Which of 11 crystals of space group I4_1/a that contain oxygen has a lattice thermal conductivity at 300 K of 3.63 W/(m K), within 0.10 W/(m K)? We calculate the lattice thermal conductivity at 300 K with r2SCAN in the unnamed code, one candidate at a time.

The table below lists the mean atomic mass of each candidate, which is already known.

| candidate | mean atomic mass (u) |
|---|---|
| BaMoO4 | 49.5 |
| SrWO4 | 55.9 |
| MoPbO4 | 61.2 |
| SrMoO4 | 41.3 |
| TiGeO4 | 30.7 |
| CaMoO4 | 33.3 |
| LuVO4 | 48.3 |
| ScVO4 | 26.6 |
| YVO4 | 34.0 |
| CaWO4 | 48.0 |
| BaWO4 | 64.2 |

We can use what earlier results tell us about crystals of space group I4_1/a that contain oxygen. In these, the ones with a higher mean atomic mass mostly have a lower lattice thermal conductivity at 300 K, and this steers the search.

The search opens with BaMoO4, whose calculated lattice thermal conductivity at 300 K is 2.60 W/(m K). We are too low, which points to a crystal with a lower mean atomic mass. With 41.3 u, SrMoO4 fits, and it gives 3.62 W/(m K). So this crystal is the one we were searching for, and we can stop here.